The question is which of 12 crystals of space group I-42d has a band gap of 3.65 eV, within 0.10 eV. The band gap is calculated for one candidate at a time with AM05 in VASP. Below, the candidates are listed with their volume per atom, taken from earlier calculations.

```
candidate,volume per atom (Å³)
SiO2,15.710
AgGaS2,21.101
GaAuTe2,29.727
LiAlSe2,23.340
GaCuS2,18.379
AlAgTe2,30.207
AlAgSe2,24.288
CdSiAs2,23.861
CaSiAs2,23.580
AlCuS2,18.166
LiPN2,9.346
GaAlN2,10.905
```

For crystals of space group I-42d, those whose volume per atom is larger have mostly had a band gap that is smaller, according to earlier results. That guides which candidate comes next. GaCuS2 is calculated first and gives 0.90 eV. Since the value is too low, a smaller volume per atom is needed. LiPN2 has 9.346 Å³ and gives 3.71 eV. That matches the target of 3.65 eV, and the search stops after two runs.